# The minimum optical phonon frequency of crystals of space group C222 that contain indium: a search for a target value

The task is to find, among 8 crystals of space group C222 that contain indium, a crystal with a minimum optical phonon frequency of 63.1 cm⁻¹, give or take 2.0 cm⁻¹. Calculations with PBEsol, carried out in the unnamed plane-wave code, are made for one candidate after another. The table below lists, for each candidate, the mean nearest-neighbour distance obtained in earlier calculations.

```
candidate    mean nearest-neighbour distance (Å)
Al5InP6                                    2.382
AlGa2In3P6                                 2.417
Ga2InSb3                                   2.683
AlGa2In3Sb6                                2.707
Al5InSb6                                   2.678
Ga2InN3                                    1.990
Ga2InP3                                    2.393
GaInSb2                                    2.880
```

Earlier results for crystals of space group C222 that contain indium show that those with a larger mean nearest-neighbour distance mostly have a lower minimum optical phonon frequency. This trend guides the choice of which candidate to try next. The search begins with GaInSb2, which yields 25.0 cm⁻¹. Being below the target, the result points toward a smaller mean nearest-neighbour distance, so we calculate AlGa2In3P6 (2.417 Å) and find 72.6 cm⁻¹. Being above the target, the result points toward a larger mean nearest-neighbour distance, so we calculate Al5InSb6 (2.678 Å) and find 47.2 cm⁻¹. At this point the search comes to an end without finding the crystal it was after. Both the guiding rule and the earlier results indicate a mean nearest-neighbour distance between 2.417 Å and 2.678 Å, but among the candidates not yet tried there is none whose mean nearest-neighbour distance lies between these bounds. The closest of the computed values was that of AlGa2In3P6, namely 72.6 cm⁻¹.